Which of 13 crystals that contain carbon has a basal-plane product of resistivity and mean free path of 9.782 ×10⁻¹⁶ Ω m², to within 0.300 ×10⁻¹⁶ Ω m²? To answer this, candidates are calculated one after another with PBE in VASP.

The volume per atom of each candidate is known from earlier calculations and is listed below.

```
candidate,volume per atom (Å³)
Ti2VCN2 (P3m1),9.44
TiNbC2 (P4/mmm),10.76
LuGa2Ni2C (I4/mmm),14.97
LaNi2B2C (I4/mmm),11.77
ZrHfC2 (P4/mmm),12.80
TiNb2CN2 (I4mm),10.62
Zr2CN (P4/mmm),12.60
TiWC (R3m),12.77
TiVMoC2 (R3m),11.22
Hf2TiC2N (P3m1),11.57
Hf2NbC2N (P3m1),11.89
Hf2TiC2N (I4mm),11.58
Zr2TaC3 (I4/mmm),12.37
```

The choice of candidates is guided by earlier results for crystals that contain carbon, in which a larger volume per atom mostly accompanies a larger basal-plane product of resistivity and mean free path.

For Zr2TaC3, the first candidate, the basal-plane product of resistivity and mean free path comes out as 13.438 ×10⁻¹⁶ Ω m². This is too high, so a crystal with a smaller volume per atom is taken next. The choice is Hf2TiC2N (I4mm), with a volume per atom of 11.58 Å³, and it gives 13.168 ×10⁻¹⁶ Ω m². The value is above the target. A smaller volume per atom is therefore sought, and TiNb2CN2 (10.62 Å³) is calculated next, giving 5.461 ×10⁻¹⁶ Ω m². The last two results, joined by a straight line, point to a volume per atom of about 11.16 Å³. Calculation for the nearest remaining candidate, TiVMoC2 with 11.22 Å³, returns 14.211 ×10⁻¹⁶ Ω m². A linear estimate from the last two results places the target near a volume per atom of 10.92 Å³. The nearest remaining candidate is TiNbC2, with 10.76 Å³, which yields 9.777 ×10⁻¹⁶ Ω m². The search among the crystals is therefore complete, with this crystal meeting the target of 9.782 ×10⁻¹⁶ Ω m².